At what biaxial strain in the (010) plane is the in-plane stress of WMo (Cmme) equal to 4.08 GPa, within 0.90 GPa? We settle this with PBE calculations in the unnamed plane-wave code. Keep in mind that the runs are limited to -2, -1, +1 and +2 %.

A first run at -2 % comes out at -10.47 GPa. The current value is too low. From physics, more stretching needs more tensile stress, so the search moves on to +1 %. The result is 4.47 GPa. This is within the tolerance, and no further runs are needed.